At what biaxial strain in the (001) plane does ZrRu (CsCl type) arrive at a mean nearest-neighbour distance of 2.770 Å, give or take 0.003 Å? The search below answers this with PBEsol calculations in the unnamed plane-wave code. Because runs can only be performed at -2.4, -1.2, 0, +1.2 and +2.4 %, the question comes down to choosing among these settings.

The first run, at 0 %, gives 2.799 Å. It is known that stretching a crystal usually moves its atoms apart. Since the value found so far is too high, the search shifts accordingly to -1.2 %, where the result is 2.785 Å. Fitting a straight line to the last two points puts the target near -2.5 %. At -2.4 %, the nearest setting available, the result is 2.771 Å. That falls inside the tolerance, which brings the search to a close.

Here is the full set of runs, in the order in which they were performed.

```json
[
  {"strain (%)": 0, "mean nearest-neighbour distance (Å)": 2.799},
  {"strain (%)": -1.2, "mean nearest-neighbour distance (Å)": 2.785},
  {"strain (%)": -2.4, "mean nearest-neighbour distance (Å)": 2.771}
]
```